We want a crystal among 12 gallium-doped crystals whose substitution energy is 3.492 eV to within 0.100 eV. Each candidate is calculated separately with r2SCAN in the unnamed code. Each candidate's change in volume per atom is already available from earlier calculations, as shown here.

```
candidate   crystal structure                      defect  change in volume (%)
MgZn3Hg2S6                 Cm  Ga-doped, cell of 24 atoms                   1.7
MoSiGe                   I4mm  Ga-doped, cell of 27 atoms                   0.7
LiH                 rock salt  Ga-doped, cell of 54 atoms                   4.4
ZnCu2GeTe4                I-4  Ga-doped, cell of 40 atoms                  −0.4
NbAl10Mo                  R-3  Ga-doped, cell of 48 atoms                   0.0
Cs2PdC2                 P-3m1  Ga-doped, cell of 30 atoms                   4.3
InNi3Sn2               P6/mmm  Ga-doped, cell of 36 atoms                  −0.8
Si2GeSnC2               I-4m2  Ga-doped, cell of 30 atoms                  −0.3
ThIr                     Cmcm  Ga-doped, cell of 24 atoms                   1.1
CoNi3Si4                   R3  Ga-doped, cell of 32 atoms                   0.6
Si3Ge6Sn                  R3m  Ga-doped, cell of 30 atoms                  −0.2
LaPt3Si                  P4mm  Ga-doped, cell of 30 atoms                   0.6
```

In earlier results on gallium-doped crystals, the substitution energy was mostly higher for those with a larger change in volume per atom. This trend guides the choice.

For Ga-doped ThIr, the first candidate, the calculated substitution energy is 1.110 eV.

The result lies below the target. A crystal with a larger change in volume per atom comes next, Ga-doped Cs2PdC2 (4.3 %), and gives 2.788 eV.

Since the value falls short of the target, we pick Ga-doped LiH, with a larger change in volume per atom of 4.4 %. Its result is 3.540 eV.

This crystal is the match, and the search concludes.